Finding the pressure that gives ZrMoS4 (P2/m) the wanted lattice parameter b

We look for the pressure at which ZrMoS4 (P2/m) has a lattice parameter b of 3.347 Å, within 0.005 Å, and run rev-vdW-DF2 calculations in VASP 6.6.1 to find it. Only 0, 2, 4 and 8 GPa are available as settings for the runs.

Our first run uses 0 GPa and returns 3.401 Å. So far the result is too high. We know that pressure usually shortens the lattice parameters, so the next run uses 2 GPa and gives 3.373 Å. A straight line through the last two runs reaches the target at about 3.9 GPa. The nearest available setting is 4 GPa, which gives 3.348 Å. This meets the target of 3.347 Å within the tolerance, which ends the search after three runs.